Control of volume per atom in InN (wurtzite) by biaxial strain in the (0001) plane

We determine the biaxial strain in the (0001) plane at which the volume per atom of InN (wurtzite) reaches 15.650 Å³ to within 0.020 Å³, using PBEsol calculations in VASP. Runs are available exclusively at 0, +0.75, +1.5 and +2.25 %, and no intermediate settings were examined.

An initial run at 0 % yields 15.499 Å³.

The present value is too low. Because stretching a crystal usually gives it more volume, the appropriate next setting is +1.5 %, and this yields 15.773 Å³.

A linear estimate from the two latest runs gives approximately +0.83 %. Running at the nearest available setting, +0.75 %, yields 15.636 Å³.

The result agrees with 15.650 Å³ to within the tolerance, so the search ends here, after three runs in total.